The task was to find the biaxial strain in the (110) plane at which the minimum direct gap of Ba2ZrTiO6 (P4/mmm) reached 2.354 eV, within 0.010 eV. This was answered with calculations using PBE in VASP. Calculations were possible only at -3, -1.5, 0, +1.5 and +3 %, so the search was restricted to these settings.

We started at 0 %, which gave 2.284 eV. Because the value was too low and one run could not tell the direction, the next run was placed at -1.5 %. It gave 2.333 eV. That moved toward the target without reaching it, and we continued to -3 %, which gave 2.358 eV. This was close enough to the target, and we stopped the search at that point. An interpolation between the runs gave about -2.76 % as the setting for exactly 2.354 eV.